The question here is what share of Ti replaced by Zr brings the distance to the site's neighbours of Ti2CN (R-3m) to 2.242 Å, within 0.010 Å. Runs with MACE-MPA-0 in MACE 0.3.16 are used to find it. Calculations exist at 0, 7.14, 12.5 and 25 %. Settings in between were not run.

A first run is made at 25 %. It gives 2.272 Å. The first run used a setting at one end of the available range, and its value came out too high. Only settings on one side of it remain, so the next run uses 7.14 %. It gives 2.219 Å.

Drawing a straight line through the last two results puts the target near 14.9 %. The closest setting that can be used is 12.5 %, and it gives 2.223 Å. The search ends without a match. Of the available settings, 12.5 % and 25 % are neighbours, and their results fall on either side of 2.242 Å. Neither lies within the tolerance. The nearer one is 12.5 %, at 2.223 Å. Interpolating linearly between them gives about 17.3 % for the target.